The task is to find the biaxial strain in the (0001) plane at which Pb4TeSe2S (R3m) has a density of 7.811 g/cm³, to within 0.006 g/cm³. Each run uses PET-OMat-S in UPET. Runs can only be done at -1, -0.5, 0, +0.5 and +1 %. Nothing in between is available.

A first run at +1 % gives a value of 7.728 g/cm³. The value so far is too low. Since stretching a crystal usually lowers its density, the next run moves to +0.5 %, which gives 7.759 g/cm³. From a linear estimate through the last two points, the target lies near -0.34 %. The closest available setting, -0.5 %, yields 7.825 g/cm³. The target lies between the results at -0.5 % and +0.5 %, so the next run is at 0 %, between them. It gives 7.793 g/cm³. Neither -0.5 % nor 0 %, adjacent among the available settings, gives a result within the tolerance, although their results enclose 7.811 g/cm³. The closer of the two is -0.5 % with 7.825 g/cm³. A linear estimate places the crossing at about -0.28 %.